Tuning the minimum optical phonon frequency of In2BP3 (I-4m2) by biaxial strain in the (001) plane

In2BP3 (I-4m2): which biaxial strain in the (001) plane gives a minimum optical phonon frequency of 46.1 cm⁻¹, to within 0.5 cm⁻¹? Calculations with PBEsol in VASP should answer this. Only -3.6, -2.4, -1.2 and 0 % can be run, and nothing else is available.

First run at 0 %: 51.8 cm⁻¹.
An end setting was used first and its value is too high. Only one side is left to search, and -1.2 % comes next, with 48.9 cm⁻¹.
From a linear estimate the target lies at about -2.4 %. The run at -2.4 %, as near as is available, gives 46.1 cm⁻¹.
This is close enough to 46.1 cm⁻¹, so the search ends here, after three runs.